**Finding the pressure that gives NaBiS2 (P4/mmm) a chosen lattice parameter c**

The task is to find the pressure at which NaBiS2 (P4/mmm) has a lattice parameter c of 5.5300 Å, within 0.0050 Å. The calculations use SevenNet-l3i5 in SevenNet. Results can be obtained at 0, 1, 2, 3 and 4 GPa only.

A first calculation at 0 GPa yields 5.5553 Å.

So far the value is too high. It is known that pressure usually shortens the lattice parameters. This points to 1 GPa as the next setting. The result is 5.5291 Å.

This is within the tolerance. The search ends.